### Crystals that contain nitrogen: a search on maximum zone-centre phonon frequency without LO shift

Target: a maximum zone-centre phonon frequency without LO shift of 777 cm⁻¹, within 10 cm⁻¹. The candidates are 10 crystals that contain nitrogen. We run PET-MAD-S 1.6 calculations in UPET 0.3.1, one crystal after another. Known values of mean atomic mass for the candidates:

```
candidate         mean atomic mass (u)
TaN (WC type)                     97.5
AlGa4InN6 (P3m1)                  42.1
Ta2V3CN4 (Cm)                     58.3
Lu2InN3 (I4/mmm)                  84.5
Zr3HfTiN5 (Cm)                    57.0
La2BrNF2 (P-6m2)                  68.3
ScAl2GaN4 (R3m)                   28.1
AlGa4As3N2 (R3m)                  55.9
ScGaInN3 (I4mm)                   45.3
VWN (P4/nmm)                      82.9
```

Earlier results for crystals that contain nitrogen show a trend. Those with a higher mean atomic mass mostly have a lower maximum zone-centre phonon frequency without LO shift. We use this to guide the choice.

The first candidate is Lu2InN3. Its maximum zone-centre phonon frequency without LO shift comes out as 551 cm⁻¹. Since the value is too low, we look for a lower mean atomic mass. AlGa4InN6 has 42.1 u. It gives 773 cm⁻¹. The result is close enough to the target. So this crystal is the one we wanted.